I used PBE+U in VASP to find which of 12 crystals of space group Pmma reaches a maximum atomic spin moment of 2.19 μB. The tolerance was 0.20 μB, and each run covered one candidate. The volume per atom of every candidate is already known from earlier calculations. I have listed them below.

| candidate | volume per atom (Å³) |
|---|---|
| CsScMn2F10 | 14.5 |
| KSc2CrF10 | 14.1 |
| EuMgAl3Co | 19.3 |
| GdIn3AgRh | 22.2 |
| GdLuRu2C4 | 13.6 |
| RbIn2FeF10 | 15.1 |
| RbInNi2F10 | 13.4 |
| BaVF5 | 16.0 |
| EuAl3GaRh | 19.2 |
| Eu2Ni3Ge2 | 19.4 |
| SrLuNi2O5 | 12.1 |
| KV2InF10 | 13.9 |

Among crystals of space group Pmma, a larger volume per atom mostly goes with a larger maximum atomic spin moment. That is what earlier results show. It guided my choice here.

I started with GdLuRu2C4, which gives 6.88 μB. The result is above the target. I moved to a crystal with a smaller volume per atom, SrLuNi2O5 with 12.1 Å³. It comes out at 1.59 μB. The linear estimate from the last two results points to a volume per atom near 12.3 Å³. The closest remaining candidate is RbInNi2F10, with 13.4 Å³. Its result is 2.28 μB. That matches the target of 2.19 μB. The search ends with this crystal, after three runs.